Setting the pressure to obtain a target density for Zn3InGaO6 (R3m)

We want to know the pressure for which the density of Zn3InGaO6 (R3m) comes to 6.09 g/cm³ within 0.02 g/cm³. Calculations with PBEsol, carried out in the unnamed plane-wave code, will tell us. Only -1, 0, 0.3, 0.7, 1.5, 3, 5 and 10 GPa are available as settings for the runs, and any answer must be chosen from among them.

At 0 GPa, where we start, the calculation gives 6.13 g/cm³. Our current result is too high, and we know that pressure raises the density. This tells us which side of the range to search, and the next run, with -1 GPa, gives 6.09 g/cm³. Since the value now falls within the tolerance, no further runs are needed, and the search finishes after two runs.